For SiC (wurtzite), I searched for the pressure that gives a change in volume per atom of -2.54 %, within 0.30 %. The runs used PBE+D3(BJ) in SIESTA. I can only run it at 5, 10, 15 and 20 GPa.

At 10 GPa, the first result is -4.35 %. That is too low. One run doesn't show which way to go, so I made a second one at 5 GPa. It gives -2.34 %. That is within the tolerance, so the search stops here.